The task is to find which of 13 crystals of space group Pm has a band gap of 0.56 eV, within 0.08 eV. The band gap is calculated for one candidate at a time, with PBE in GPAW. The crystal structures had been relaxed with rev-vdW-DF2 before these calculations.

The candidates and their known mean atomic mass are listed below.

| candidate | mean atomic mass (u) |
|---|---|
| WMoTe2Se2 | 115.5 |
| WSiBi2O8 | 63.2 |
| Sn8TeSe5S2 | 96.0 |
| Sn8Te2Se3S3 | 96.1 |
| WSiAs2O8 | 40.8 |
| Sn2Pb2Se3S | 115.1 |
| ReTeS | 115.3 |
| Cd8TeSe5S2 | 92.9 |
| Ge2Sn2TeSe3 | 93.4 |
| WSiSb2O8 | 48.6 |
| Pt2Se3S | 109.9 |
| WSiP2O8 | 33.5 |
| Ge2Sn2Se3S | 81.5 |

For crystals of space group Pm, earlier results link mean atomic mass and band gap. A higher value of one mostly comes with a lower value of the other. The choice of candidates follows this.

The first run is for Cd8TeSe5S2. It gives 0.00 eV.

This is below the target. The next crystal is WSiBi2O8, whose mean atomic mass of 63.2 u is lower. It gives 1.64 eV.

By a straight line through the last two points, the target lies near a mean atomic mass of 82.8 u. Of the candidates left, Ge2Sn2Se3S is closest, with 81.5 u. It yields 0.58 eV.

This is within the tolerance. This crystal is the one sought.